Find which of 8 films that contain magnesium has an ionisation energy within 0.1 eV of 6.1 eV. Each candidate is calculated in turn, using PBE in VASP. The candidates and their band gaps, as found in earlier calculations, are given in the table.

| candidate | crystal structure | film | band gap (eV) |
|---|---|---|---|
| MgZn2SeS2(11-20) | P3m1 | 7.9 Å | 2.451 |
| Mg3ZnO4(11-20) | P3m1 | 6.6 Å | 2.338 |
| Mg2BeCd2Te5(11-20) | R3m | 6.8 Å | 1.869 |
| MgZrN2(11-20) | R-3m | 6.4 Å | 1.687 |
| Mg3Te2Se(10-10) | P6_3mc | 11.7 Å | 2.137 |
| MgSiAs2(010) | Pna2_1 | 12.6 Å | 1.347 |
| MgZn4Te5(11-20) | R3m | 8.8 Å | 1.842 |
| MgTaNbO6(100) | P4_2nm | 9.5 Å | 2.880 |

Earlier results for films that contain magnesium show that those with a larger band gap mostly have a higher ionisation energy. This guides the choice. We begin with MgTaNbO6(100), which gives 7.9 eV. Since the value exceeds the target, we choose a smaller band gap: Mg3Te2Se(10-10) (2.137 eV), which gives 5.7 eV. From the last two results, a straight line places the target at about 2.272 eV in band gap. We take Mg3ZnO4(11-20) (2.338 eV) and obtain 5.5 eV. The result for Mg3ZnO4(11-20) moved away from the target, against the rule of thumb, so the band gap is not all that counts. The search continues. Since the value falls short of the target, we choose a larger band gap: MgZn2SeS2(11-20) (2.451 eV), which gives 6.1 eV. This is the crystal we were looking for, so the search ends here.